Calculations with PBEsol in GPAW 26.7.0 were run for Si5SnC6 (C2) to find the pressure giving a density of 4.29 g/cm³, within 0.02 g/cm³. The available settings were 0, 5, 10, 15 and 20 GPa, and no runs were made at other values.

The search began with a run at 20 GPa and a result of 4.46 g/cm³. The value at that point was too high. Since pressure raises the density, the next run used 15 GPa, which gave 4.37 g/cm³. Drawing a straight line through the last two results gave about 10.6 GPa for the target. The run at 10 GPa, the nearest possible setting, gave 4.29 g/cm³. The value fell within the tolerance around the target of 4.29 g/cm³, which ended the search.